Here there are 16 crystals that contain scandium, and the goal is the one whose elastic constant C44 comes to 125 GPa, within 5 GPa. Each candidate is calculated separately with PET-MAD-S 1.6, using UPET 0.3.1.

From earlier calculations we already know the formation energy of each candidate, which is listed here:

| candidate | structure | formation energy (eV/atom) |
|---|---|---|
| ScAl2GaN4 | P4mm | -1.28 |
| Sc2CuAg | P4mm | -0.17 |
| Sc5AlN6 | P31m | -1.97 |
| YSc2Ga2N5 | R-3m | -1.31 |
| ScAl2InN4 | R3m | -1.17 |
| Sc3Al3Ga2N8 | P3m1 | -1.44 |
| ScIn5N6 | P31m | -0.41 |
| ScAl2Ga3N6 | P3m1 | -1.17 |
| Lu3ScAg4 | Im-3m | -0.31 |
| Lu2ScAl9 | P-3m1 | -0.45 |
| ScAgS2 | I-42d | -1.32 |
| Sc2GaN3 | I4/mmm | -1.51 |
| ScAuC | P6_3mc | 0.02 |
| LiScSn | half-Heusler | -0.40 |
| ScAlGaN3 | P3m1 | -1.26 |
| Y2Sc2InN5 | I4/mmm | -1.63 |

What guides the choice is a trend in earlier results for crystals that contain scandium: where the formation energy is higher, the elastic constant C44 is mostly lower. Our first pick is ScIn5N6. It comes out at 49 GPa. The value is too low. The next choice is therefore ScAlGaN3, which has a lower formation energy of -1.26 eV/atom, and its result is 124 GPa. This is the one we wanted, and the search ends after two runs.